The question was at which strain along [0001] under uniaxial stress the minimum direct gap of Cd3Se2S (P3m1) comes to 2.076 eV, within 0.008 eV. I answered it by calculations with PBE0@PBE in GPAW. The structures were not relaxed in these calculations but had been relaxed with r2SCAN before. Runs are possible only at the following settings: 0, +1.2, +2.4 and +3.6 %.

The starting point was 0 %, where the result was 2.178 eV.

With the extreme setting of the first run giving too high a result, every remaining candidate lay on a single side of it. Of these, +2.4 % was tried next, and the calculation returned 2.072 eV.

With this result the target is met within the tolerance, after two runs.

Between the runs, exactly 2.076 eV would lie at about +2.31 %, by interpolation.